**Which of the crystals that contain germanium reaches the wanted minimum direct gap**

Among 12 crystals that contain germanium, the aim is to find a crystal with a minimum direct gap of 1.60 eV, within 0.20 eV. Each candidate is calculated in turn, using G0W0@PBEsol in VASP. Structural relaxation was carried out earlier with r2SCAN+rVV10, and the relaxed structures served as input for these calculations. Already known for every candidate, the mean atomic mass is given in the following table.

```
candidate,mean atomic mass (u)
AlGeTe3 (P-31m),96
Ge4TeSe3 (P2_1/m),82
Ge3PbSe4 (Pm),93
Ge2OF2 (C2/m),40
Ca2GeSnF8 (P4mm),35
GeSnSeS (P2_1/m),76
GeSnSe2 (Pmn2_1),87
Ge2Bi2Te5 (P-3m1),133
ScGe2BiTe5 (P3m1),115
GeSnTeSe (Pm),99
Ge3PbS4 (Pm),69
InGeTe3 (P-31m),114
```

Earlier results for crystals that contain germanium indicate that a higher mean atomic mass mostly goes with a smaller minimum direct gap, and the workflow uses this to choose among the candidates.

The first calculation, for GeSnTeSe, yields 0.87 eV. The result falls short of the target, so the search moves to GeSnSe2, whose mean atomic mass of 87 u is lower. It gives 1.22 eV. Following a straight line through the previous two results, the target should lie at a mean atomic mass near 74 u. Of the crystals not yet calculated, GeSnSeS (76 u) is closest, giving 1.32 eV. The linear estimate from the last two results is a mean atomic mass of about 45 u. Among those left, Ge2OF2 lies closest (40 u) and gives 4.88 eV. From the last two points, a linear estimate suggests a mean atomic mass of roughly 73 u. The candidate nearest to this is Ge3PbS4, with 69 u, and its result is 1.62 eV. Since the result lies within the tolerance around the target of 1.60 eV, this crystal is the one sought, and the search is complete.